The question here is which of 12 crystals that contain sulfur has a maximum lasting d-shell moment of 0.39 μB, within 0.04 μB. We calculate the maximum lasting d-shell moment for one candidate at a time with PBEsol+DMFT in w2dynamics 1.1.5 on the bands of Quantum ESPRESSO 7.5. The crystal structures had been relaxed with r2SCAN+D3(BJ) before these calculations. DMFT describes the paramagnet at 600 K. Here is the maximum instantaneous d-shell moment of each candidate, taken from earlier calculations.

| candidate | max. instantaneous moment of a d shell (μB) |
|---|---|
| Zr2TiVS8 (P-3m1) | 1.900 |
| NbS2 (P6_3/mmc) | 1.690 |
| WMo3S8 (Imm2) | 1.725 |
| VP2S6 (R3) | 1.978 |
| TiS2 (R3m) | 1.454 |
| VS6N2 (R3) | 1.786 |
| TiMoSe2S2 (P3m1) | 1.754 |
| NbSn3S8 (P-3m1) | 1.663 |
| TaNbS4 (C2/m) | 1.693 |
| TiWS4 (Cm) | 1.514 |
| TiSeS (P6_3mc) | 1.458 |
| VSb2S6 (R3) | 1.862 |

The choice is guided by a trend seen in earlier results for crystals that contain sulfur: the ones with a larger maximum instantaneous d-shell moment mostly have a larger maximum lasting d-shell moment.

Starting with TiWS4, we get 0.11 μB.

That is too low. The next candidate, NbSn3S8, has a larger maximum instantaneous d-shell moment (1.663 μB) and gives 0.38 μB.

The result falls inside the tolerance, so this crystal is the one we were after.